# Screening crystals that contain germanium for a target density

The question is which of 12 crystals that contain germanium has a density of 5.7 g/cm³, within 0.3 g/cm³. I calculate the density with HSE06 in the unnamed plane-wave code, one candidate at a time.

Known values of the mean atomic mass for all candidates:

| candidate | mean atomic mass (u) |
|---|---|
| MgGeS3 (R-3) | 38.6 |
| Zn3Si2GeP6 (C2) | 42.6 |
| CuGe2As3 (Cc) | 72.3 |
| In2GeTe (I-42d) | 107.5 |
| MnCoIrGe (F-43m) | 94.7 |
| Zr2SiGeO8 (I-4m2) | 34.3 |
| SiGe (wurtzite) | 50.4 |
| SiGe (P6_3mc) | 50.4 |
| Ge2Sb2O (Cmc2_1) | 81.0 |
| SrCoGe2O6 (C2/c) | 38.8 |
| CdRe3Ge2 (P6/mmm) | 136.0 |
| PtSiGe (half-Heusler) | 98.6 |

Among crystals that contain germanium, a higher mean atomic mass has mostly gone with a higher density in earlier results, so I chose the next candidate on that basis.

1. The first candidate is SiGe (P6_3mc), with a density of 3.9 g/cm³.
2. That is too low, so the next candidate should have a higher mean atomic mass. I chose CuGe2As3, whose mean atomic mass is 72.3 u. It gives 5.5 g/cm³.

This crystal meets the criterion, so I stopped after two runs.